The aim is to find the biaxial strain in the (001) plane that brings the band gap of ZrSnPb2O6 (Cm) to 3.155 eV, to within 0.007 eV. Each run is a calculation with LAK in VASP. Structural relaxation was done beforehand with PBEsol, a different method from that of the calculations themselves. Calculations are available only at -1.2, 0, +1.2 and +2.4 %.

The search begins at 0 %, which gives 3.252 eV. The value is too high, and a single run does not tell which direction to take, so a second run follows at +1.2 %, giving 3.217 eV. A straight line through the last two runs reaches the target at about +3.3 %. The nearest available setting is +2.4 %, which gives 3.154 eV. That is close enough to the target of 3.155 eV, and the search stops here.